Take 13 crystals of space group Fd-3m that contain oxygen. We're looking for a volume per atom of 11.7 Å³, to within 0.2 Å³. We compute one candidate at a time, with PBE+U in VASP. The table lists the mean atomic mass for each candidate. We have those numbers already.

| candidate | mean atomic mass (u) |
|---|---|
| Mn2In2O7 | 41 |
| Mn2Au2OF6 | 58 |
| VInO2 | 49 |
| Gd2Zr2O7 | 55 |
| Y2V2O7 | 36 |
| Gd2Pt2O7 | 74 |
| Sm2Mn2O7 | 48 |
| Gd2Ge2O7 | 52 |
| LiCoO2 | 24 |
| LiFeO2 | 24 |
| Mn2Zn2OF6 | 34 |
| Gd2Ti2O7 | 47 |
| Dy2Mn2O7 | 50 |

For crystals of space group Fd-3m that contain oxygen, a higher mean atomic mass mostly goes with a larger volume per atom. That is what earlier results show. So it guides our choice.

Start with Dy2Mn2O7. It comes out at 11.4 Å³. That's below the target. We go for a higher mean atomic mass: Gd2Ge2O7, with 52 u. Result: 11.8 Å³. That matches 11.7 Å³. This is the one. It took two runs.